Out of 11 point defects in crystals that contain lead, I wanted one whose defect formation energy came to 2.83 eV within 0.20 eV. I ran PBE calculations in VASP, one candidate after another.

For each candidate, the outward shift of the neighbours from earlier calculations is shown in the table.

| candidate | crystal structure | defect | mean outward shift of neighbours (Å) |
|---|---|---|---|
| Na2MgPb | P6_3/mmc | Pb vacancy, cell of 31 atoms | −0.070 |
| CdPbTeSe | R3m | Pb vacancy, −0.5% biaxial strain in the (0001) plane, cell of 27 atoms | 0.099 |
| Sr2GaIn2Pb | P3m1 | In vacancy (next to 3 Pb), cell of 23 atoms | −0.418 |
| MgPbC2N4 | C2/m | Mg vacancy, cell of 31 atoms | 0.309 |
| Ta6GaPb | Pm-3 | Ga vacancy, cell of 31 atoms | 0.114 |
| SnPb3S4 | P4/mmm | S-on-Sn antisite, cell of 32 atoms | 0.284 |
| LaAl2Pb2 | P-3m1 | Al-on-Pb antisite, cell of 30 atoms | −0.318 |
| SnPbTeSe2 | – | Se vacancy (next to 3 Sn), sheet, cell of 34 atoms | 0.211 |
| ZrHfPb2O6 | R3m | Pb vacancy (site 2 of 2), cell of 29 atoms | 0.158 |
| PbSb2O6 | P-31m | O vacancy, cell of 26 atoms | −0.043 |
| Ti2Pb4Sb2O13 | Imm2 | O vacancy (site 5 of 7), cell of 41 atoms | −0.012 |

In earlier results for point defects in crystals that contain lead, the defect formation energy was mostly higher when the outward shift of the neighbours was larger, which I used to pick the next candidate. My first pick was the In vacancy in Sr2GaIn2Pb, with a result of 0.22 eV. That was too low, so I took a crystal with a larger outward shift of the neighbours next: the Pb vacancy in Na2MgPb, with an outward shift of the neighbours of −0.070 Å. It gave 1.95 eV. The last two points, on a straight line, pointed to an outward shift of the neighbours of about 0.107 Å. Among the remaining crystals, the Ga vacancy in Ta6GaPb with 0.114 Å was closest. It gave 4.01 eV. A straight line through the last two results put the target at an outward shift of the neighbours of about 0.009 Å. Of the crystals left, the O vacancy in Ti2Pb4Sb2O13 came nearest (−0.012 Å), and it gave 2.84 eV. With this crystal inside the tolerance, the search was complete after four runs.